Calculations with HSE06@PBE in GPAW are used to find the biaxial strain in the (001) plane at which the band gap of GeO2 (rutile) comes to 3.503 eV, within 0.020 eV. The crystal structures had been relaxed with PBEsol before these calculations. Calculations can be run only at the settings -1.6, -0.8, 0, +0.8 and +1.6 %, so the answer has to be taken from among these values.

A first run is made at 0 %. It gives 3.406 eV.

With the result too low and only one point so far, a second run at -0.8 % is needed. It yields 3.496 eV.

This is within the tolerance of the target, so the search ends after two runs.